This search goes through 9 crystals that contain aluminium to find one with an effective electron mass of 0.103 mₑ within 0.010 mₑ. Candidates are calculated one by one using PBE+D3(BJ) in CP2K 2026.2. The geometries come from an earlier relaxation with PBEsol.

From earlier calculations we already know the band gap of every candidate. The values are collected here:

```
candidate             band gap (eV)
AlB2N3 (I-4m2)                3.196
AlGaInP3 (Cm)                 1.596
AlIn5As3P3 (P3m1)             0.353
Al3InAs4 (Cc)                 1.282
GaAl3As4 (Cc)                 1.360
LaAl2BiO6 (P4_2/mcm)          2.730
Al2GaInO6 (R3)                3.091
Al3InO6 (R3)                  3.695
Al2Ga3InN6 (Cm)               1.780
```

Among crystals that contain aluminium, a larger band gap mostly goes with a larger effective electron mass, according to earlier results. That helps us decide which candidate to try.

1. Our first candidate, LaAl2BiO6, gives an effective electron mass of 0.431 mₑ.
2. Too high. We pick AlIn5As3P3, whose band gap is smaller at 0.353 eV, and obtain 0.034 mₑ.
3. That is too low, so we move to a crystal with a larger band gap: GaAl3As4, at 1.360 eV. It gives 0.102 mₑ.

That matches the target within the tolerance, and the search ends with this crystal.